Which of the 12 crystals of space group R3m that contain nitrogen has a transverse speed of sound of 5.31 km/s? A result within 0.10 km/s is accepted, and the transverse speed of sound is obtained for each candidate separately from PET-OMat-S calculations in UPET. Earlier calculations give the volume per atom of the candidates, which is tabulated below.

| candidate | volume per atom (Å³) |
|---|---|
| TiMoCN | 10.08 |
| Hf2Nb2RuN5 | 11.04 |
| Cu4Se3C4SN4 | 19.47 |
| ScAl2InN4 | 10.34 |
| Hf2Ti2NbN5 | 10.73 |
| TiCrCN | 9.40 |
| Al2GaB2N5 | 9.01 |
| Hf2Ti2N3 | 12.07 |
| MgGeN2 | 12.32 |
| In4As2PN | 25.24 |
| ZrHf2N2 | 14.17 |
| Sc3AlInN5 | 11.21 |

Among crystals of space group R3m that contain nitrogen, a larger volume per atom has mostly been found to go with a lower transverse speed of sound. The choice of candidates is guided accordingly. The first candidate is In4As2PN, and its transverse speed of sound is found to be 2.22 km/s. A value below the target calls for a crystal with a smaller volume per atom. The choice falls on Hf2Ti2NbN5 (10.73 Å³), which yields 3.82 km/s. The value lies below the target. A candidate with a smaller volume per atom is therefore needed, and Al2GaB2N5, with 9.01 Å³, is calculated, giving 5.27 km/s. Since the target of 5.31 km/s is met within the tolerance, this crystal is taken as the answer.